Which of 11 films that contain tantalum has a density of states near the Fermi level of 1.082 states/eV per atom, to within 0.030 states/eV per atom? We calculate the density of states near the Fermi level with LDA in VASP, one candidate at a time. From earlier calculations, the candidates have these values of mean nearest-neighbour distance:

| candidate | crystal structure | film | mean nearest-neighbour distance (Å) |
|---|---|---|---|
| Ta2NbCN2(010) | Amm2 | 18.2 Å | 2.0590 |
| TaV2W3(010) | Cmmm | 8.9 Å | 2.6168 |
| TaMo4(110) | I4/m | 9.9 Å | 2.6015 |
| TaWN2(11-20) | P3m1 | 9.0 Å | 1.9905 |
| TiTaSi4(100) | Pmma | 3.6 Å | 2.4417 |
| TaC(110) | zinc blende | 8.4 Å | 2.0233 |
| TiTaW2(010) | Cmm2 | 9.0 Å | 2.6797 |
| Ta2VCN2(010) | Amm2 | 13.4 Å | 1.9567 |
| TiTaNbMo3(010) | Cmm2 | 4.5 Å | 2.5623 |
| Ta2W3MoSi3(010) | – | 9 Å, Mo at the surface | 2.4981 |
| TaN(11-20) | – | 7 Å, Ta at the surface | 2.1214 |

Among films that contain tantalum, a larger mean nearest-neighbour distance has mostly gone together with a higher density of states near the Fermi level in earlier results, and we use this to choose.

1. We start with TiTaW2(010), whose density of states near the Fermi level comes out as 1.201 states/eV per atom.
2. The value exceeds the target, so we turn to a crystal with a smaller mean nearest-neighbour distance. For TiTaNbMo3(010), at 2.5623 Å, the result is 1.094 states/eV per atom.

Since the result lies within the tolerance, this is the crystal sought and no further candidates need checking.